## Searching films that contain carbon for a target ionisation energy

Which of 9 films that contain carbon has an ionisation energy of 6.484 eV, within 0.070 eV? We calculate the ionisation energy for one candidate at a time, using r2SCAN+rVV10 in VASP. The relaxation of the structures was done beforehand, with r2SCAN. The table below lists the band gap of each candidate. These values come from earlier calculations.

```
candidate       crystal structure    film  band gap (eV)
LiHC2O2(010)                  P-1   4.7 Å           3.24
Na2PdC2(11-20)              P-3m1   8.9 Å           0.82
NaCNO(11-20)                  R3m   5.2 Å           4.99
MgCd2C3N6(010)               C2/m  15.5 Å           2.57
SiC(100)                     Pmma   9.0 Å           0.32
TaC(110)              zinc blende   6.8 Å           0.28
SiGe2C(11-20)                P3m1   3.5 Å           0.19
Al2CO(11-20)                P-6m2   6.9 Å           2.66
KCSN(010)                    Pbcm  16.4 Å           4.58
```

Among films that contain carbon, a larger band gap mostly goes with a higher ionisation energy. This is known from earlier results. It guided my choice.

For SiGe2C(11-20), the first candidate, we get 4.593 eV. That value is too low. We move to a larger band gap and take LiHC2O2(010), whose band gap is 3.24 eV. The result is 6.493 eV. This result is within the tolerance, so the search is over. This is the crystal we wanted.